Matching a wanted electron affinity within a set of films with (110) faces

We now ask which of 9 films with (110) faces has an electron affinity of 2.81 eV, within 0.09 eV. The electron affinity is calculated with r2SCAN in VASP 6.6.1, one candidate at a time. The following table gives the band gap for each candidate, as obtained in earlier calculations.

```json
[
  {"candidate": "SrCl2(110)", "crystal structure": "fluorite", "film": "7.3 Å", "band gap (eV)": 5.100},
  {"candidate": "InAgSe2(110)", "crystal structure": "I-42d", "film": "6.4 Å", "band gap (eV)": 1.743},
  {"candidate": "HgCdTe2(110)", "crystal structure": "Pmc2_1", "film": "11.9 Å", "band gap (eV)": 1.089},
  {"candidate": "Mg2C(110)", "crystal structure": "antifluorite", "film": "15.3 Å", "band gap (eV)": 0.940},
  {"candidate": "MgSiAs2(110)", "crystal structure": "I-42d", "film": "6.3 Å", "band gap (eV)": 0.606},
  {"candidate": "SiC(110)", "crystal structure": "zinc blende", "film": "4.6 Å, H-capped", "band gap (eV)": 3.103},
  {"candidate": "ZnSnSb2(110)", "crystal structure": "I-42d", "film": "4.5 Å", "band gap (eV)": 0.670},
  {"candidate": "SnPbO3(110)", "crystal structure": "Cmcm", "film": "6.2 Å", "band gap (eV)": 2.146},
  {"candidate": "AlAs(110)", "crystal structure": "zinc blende", "film": "6.1 Å", "band gap (eV)": 0.621}
]
```

Earlier results for films with (110) faces show that those with a larger band gap mostly have a smaller electron affinity. We use this to guide the choice of candidates.

Our starting candidate is HgCdTe2(110). Its electron affinity turns out to be 4.22 eV.

We are above the target, and a crystal with a larger band gap comes next: SiC(110), at 3.103 eV. Its result is 2.32 eV.

From a linear estimate based on the last two runs, the target should lie at a band gap near 2.584 eV. The closest candidate left is SnPbO3(110), with 2.146 eV. Its result is 3.43 eV.

So the search ends without a match. Taking the results so far together with the rule that guided the search, the crystal we want should have a band gap between 2.146 eV and 3.103 eV, yet none of the candidates we have not tried falls in that range. The closest we came was SiC(110), at 2.32 eV.